## Which of the films that contain bismuth has the wanted ionisation energy

There are 9 films that contain bismuth to choose from, and the goal is an ionisation energy of 4.714 eV within 0.200 eV. Candidates are calculated in turn with r2SCAN in VASP 6.6.1.

Earlier calculations already provide the band gap of all candidates:

```
candidate         crystal structure    film  band gap (eV)
Sr2Ca2BiSbO(100)               I4mm   4.8 Å          0.783
BiPO4(001)                     Cmcm   7.2 Å          4.585
NaBiF6(001)                   Fm-3m  13.0 Å          3.643
GaInBiAs(11-20)                 R3m  11.0 Å          0.567
BiAsSe(110)                    Pnma   8.7 Å          1.107
MgBi2O6(100)               P4_2/mnm   4.9 Å          1.125
BaAgBi(11-20)              P6_3/mmc   4.9 Å          1.005
KMgBi(100)                   P4/nmm  12.2 Å          0.811
CdBiS2Br(010)                  C2/m   6.0 Å          1.312
```

In earlier results for films that contain bismuth, the band gap and the ionisation energy mostly rise together. A larger band gap therefore points to a higher ionisation energy, and that guides the choice. For NaBiF6(001), the first candidate, the result is 10.440 eV. To bring the value down, the next candidate has a smaller band gap: GaInBiAs(11-20) (0.567 eV). The result is 4.583 eV. That is within the tolerance, so this crystal is the one being looked for.